Candidates are taken from 12 crystals of three elements and calculated one by one with GPAW at the PBEsol level, until one has a density within 0.200 g/cm³ of 9.868 g/cm³. Each candidate is listed with its known mean atomic mass.

| candidate | mean atomic mass (u) |
|---|---|
| InAu4Sb (F-43m) | 170.7 |
| Cs4PCl (P-6m2) | 99.7 |
| VInO4 (I4_1/a) | 38.3 |
| NbAlO4 (P-42_1m) | 30.6 |
| ScAlN2 (R-3m) | 25.0 |
| MgZn5S6 (P31m) | 45.3 |
| Co2BiP (P-6m2) | 89.5 |
| NiGeAs (half-Heusler) | 68.7 |
| CdSiO3 (C2/m) | 37.7 |
| Nb6InPb (Pm-3) | 109.9 |
| AlGaSe3 (R3c) | 66.7 |
| InNi6As (P4/mmm) | 67.7 |

For crystals of three elements, earlier results indicate that the density is mostly higher where the mean atomic mass is higher. Candidates are selected accordingly.

The search starts with Cs4PCl, which gives 4.262 g/cm³. Since the value is below the target, InAu4Sb is chosen for its higher mean atomic mass (170.7 u). Result: 14.052 g/cm³. Since the value is above the target, Nb6InPb is chosen for its lower mean atomic mass (109.9 u). Result: 9.943 g/cm³. This is the crystal being searched for, and the search ends.